The aim is to find the biaxial strain in the (001) plane at which Ni3IrSi3Ge (Pm) reaches a strain normal to the plane of 1.7 %, to within 0.2 %. We use PBEsol calculations, run in VASP. We can only run the calculation at -1.5, -0.75, +0.75 and +1.5 %.

The starting point is -0.75 %, with a result of 0.8 %. So far the result is too low. We know that a crystal that is stretched in a plane usually gets thinner across it, and that points the search toward -1.5 %. The run with -1.5 % gave 1.6 %. That falls within the tolerance, which finishes the search after two runs.